## A target change in volume per atom among point defects in crystals that contain sulfur

The goal is to find, among 9 point defects in crystals that contain sulfur, a crystal with a change in volume per atom of 1.04 %. A deviation of 0.10 % is accepted. The change in volume per atom of each candidate is computed separately with PBE+D3(BJ) in GPAW. The candidates and their distances to the site's neighbours, known from earlier calculations, are shown in the table below.

| candidate | crystal structure | defect | mean distance to neighbours (Å) |
|---|---|---|---|
| VMoTe2S2 | P-6m2 | 12.5% Cl | 2.5249 |
| WMoSe2S2 | P-6m2 | Ga-doped, cell of 24 atoms | 2.5579 |
| In2SeS | P-6m2 | Te-doped, cell of 32 atoms | 2.7906 |
| GeSnSe3S | P3m1 | Bi-doped, −1.6% biaxial strain in the (0001) plane, cell of 24 atoms | 2.7301 |
| ZrHfSe2S2 | P3m1 | N-doped, cell of 24 atoms | 2.0626 |
| TaWS4 | P-6m2 | I-doped, cell of 24 atoms | 2.8154 |
| TaMoSe3S | P3m1 | 16.7% Cl, +1% biaxial strain in the (0001) plane | 2.5447 |
| Mo3SeS5 | Cm | 10% Cl | 2.5044 |
| TaMoS4 | P-6m2 | 25% As, −1.2% biaxial strain in the (0001) plane | 2.7858 |

Earlier results for point defects in crystals that contain sulfur show that those with a larger distance to the site's neighbours mostly have a larger change in volume per atom. This trend guides the choice of candidates.

Candidate one is Ga-doped WMoSe2S2. Its calculated change in volume per atom is 1.77 %. This is too high. A crystal with a smaller distance to the site's neighbours is next: Mo3SeS5 with 10% Cl, with 2.5044 Å. It gives 0.17 %. The target is estimated at a distance to the site's neighbours of about 2.5335 Å by a straight line through the last two points, and VMoTe2S2 with 12.5% Cl, with 2.5249 Å, is the closest remaining choice. It gives 1.09 %. This crystal meets the requirement. The search ends after three runs.